# The pressure at which Ba2SrTi3O9 (Cmmm) attains a prescribed volume per atom

The volume per atom of Ba2SrTi3O9 (Cmmm) is to be brought to 11.7 Å³, within 0.1 Å³, by choosing the pressure. Calculations use PBEsol in VASP 6.6.1. Only the settings 0, 5, 10 and 20 GPa are available for calculation.

A first calculation at 0 GPa gives 12.3 Å³. The last result was too high. The relevant physical fact is that pressure lowers the volume per atom. Accordingly, 5 GPa was chosen next. This run gave 12.0 Å³. From a straight line through the last two results, the target lies at about 10.0 GPa. The next run is at 10 GPa and gives 11.7 Å³. This is within the tolerance. The search is complete.

The following table gives every run described above, in the order of execution.

```
pressure (GPa)  volume per atom (Å³)
0                               12.3
5                               12.0
10                              11.7
```